Target: a mean nearest-neighbour distance of 2.70 Å, within 0.03 Å. Candidates: 9 crystals of space group P3m1. Method: PBE+D3 in SIESTA 5.4.2, one calculation at a time. The mean atomic mass of each candidate is already known:

| candidate | mean atomic mass (u) |
|---|---|
| MgZnCdO3 | 42 |
| AlIn2N3 | 50 |
| ZnPbTe2 | 132 |
| CdI2 | 122 |
| MgZnHgTe3 | 112 |
| MgZnTe2 | 86 |
| HgZnTe2 | 130 |
| GaInN2 | 53 |
| Ga3AlN4 | 37 |

For crystals of space group P3m1, a higher mean atomic mass mostly goes with a larger mean nearest-neighbour distance. We use this to pick the next candidate. The search begins with AlIn2N3, whose mean nearest-neighbour distance is 2.03 Å. The value falls short. The choice moves to a higher mean atomic mass: MgZnHgTe3, at 112 u. It gives 2.74 Å. The last result is too high. So a crystal with a lower mean atomic mass is next: MgZnTe2, with 86 u. It gives 2.71 Å. The tolerance is met, so this is the crystal we wanted.